Among 11 crystals of space group Pmc2_1 that contain oxygen, the aim was to find one whose band gap is 1.35 eV, give or take 0.07 eV. Each candidate was calculated in turn with PBE, using CP2K 2026.2. The candidates' formation energies, from calculations done earlier, are set out in this table:

| candidate | formation energy (eV/atom) |
|---|---|
| ZnCdSnO4 | -1.28 |
| GaPO4 | -1.62 |
| MgCdSn2O6 | -1.56 |
| TaGaO4 | -2.37 |
| YNbO4 | -3.01 |
| MgZnSn2O6 | -1.61 |
| VGaO4 | -1.94 |
| ScNbO4 | -3.02 |
| TiSiO4 | -2.85 |
| TaNbO5 | -2.72 |
| LuNbO4 | -3.00 |

Past results for crystals of space group Pmc2_1 that contain oxygen show the formation energy and band gap moving in opposite directions for the most part, with a higher formation energy generally meaning a smaller band gap. That shaped the order of the search.

I started with LuNbO4, which came out at 2.83 eV.

Since the result is above the target, I picked VGaO4, whose formation energy is higher, at -1.94 eV/atom. It came out at 1.34 eV.

So this is the crystal in question, and the search ended after two runs.